Question: which of 12 crystals of space group C2/m reaches a formation energy of −0.48 eV/atom, to within 0.09 eV/atom? Candidates are run one after another with PBE in CP2K. From earlier calculations, the candidates have the following values of mean nearest-neighbour distance:

```
candidate   mean nearest-neighbour distance (Å)
Ir3MoO8                                  1.9851
Li3AlGa2O6                               2.0073
Ti2CN                                    2.1267
Lu2Sn2O7                                 2.0172
Mg4ZrTiO8                                2.0108
Zr4Nb2N3                                 2.2338
PdTeSe                                   2.6247
ScIn2Cu3O6                               1.9433
Si3Ge                                    2.3766
TaW7                                     2.7402
In2Si2O7                                 1.7353
W7Mo                                     2.7475
```

Earlier results for crystals of space group C2/m show that those with a larger mean nearest-neighbour distance mostly have a higher formation energy. This helps decide which candidate to try next. Starting with In2Si2O7, we get −2.15 eV/atom. Since that is too low, we pick Si3Ge, whose mean nearest-neighbour distance is larger at 2.3766 Å. Its result is 0.02 eV/atom. A linear estimate from the last two results points to a mean nearest-neighbour distance of about 2.2288 Å. The closest remaining candidate is Zr4Nb2N3, at 2.2338 Å, and it gives −1.12 eV/atom. No match this time. For the target (−0.48 eV/atom), the results and the selection rule point to a mean nearest-neighbour distance somewhere between 2.2338 Å and 2.3766 Å, and none of the candidates left to try lies there. Closest so far: Si3Ge, with 0.02 eV/atom.